This search seeks the strain along [110] under uniaxial stress for which Ba2SnO4 (I4/mmm) has a density of 6.603 g/cm³, with a tolerance of 0.007 g/cm³. Each run is an r2SCAN calculation performed in VASP 6.6.1. Within this study, a crystal can be evaluated at -1, 0, +1 and +2 % only.

The initial setting is 0 %. This gives 6.587 g/cm³. So far the value is too low. It is known that stretching a crystal usually lowers its density. The search therefore moves to −1 %, and the result is 6.620 g/cm³. Although 6.603 g/cm³ lies between the results for −1 % and 0 %, which are adjacent among the available settings, neither result falls within the tolerance. Of the two, 0 % comes closest, with 6.587 g/cm³. Interpolating linearly gives an estimate of about −0.5 %.